Our aim is to tune the pressure until the mean nearest-neighbour distance of Si5Sn2C (Cmm2) equals 2.190 Å within 0.002 Å, with every step computed using PET-OMat-S in UPET. The settings available for the runs are limited to 0, 1, 2, 3 and 4 GPa.

We begin at 2 GPa, where the calculation yields 2.199 Å. The result up to this point is too high. It is known that pressure usually brings the atoms closer together, so the setting has to be shifted accordingly, and with 3 GPa the calculation gives 2.191 Å. That is within the tolerance around the target of 2.190 Å, which brings the search to an end.